**Finding the biaxial strain in the (001) plane that gives SiTe2 (Ibam) its wanted strain normal to the plane**

At which biaxial strain in the (001) plane does the strain normal to the plane of SiTe2 (Ibam) reach 0.119 %, within 0.020 %? Calculations with rVV10 in the unnamed code answer this. The available runs use -1.5, -0.75, +0.75 and +1.5 %, and nothing lies in between.

We start at +1.5 % and obtain −0.127 %. The current result is too low. Since a crystal that is stretched in a plane usually gets thinner across it, the next run moves to +0.75 %, which gives −0.052 %. The last two runs, joined by a straight line, point to about −0.96 %. At −0.75 %, the nearest available setting, we find 0.073 %. A linear estimate from the last two runs puts the target near −1.30 %. We run the nearest available setting, −1.5 %, and obtain 0.184 %. The target of 0.119 % lies between the results for −1.5 % and −0.75 %, two neighbouring settings, but neither result falls within the tolerance. The closest is −0.75 %, with 0.073 %. A straight line between the two results reaches the target at about −1.06 %.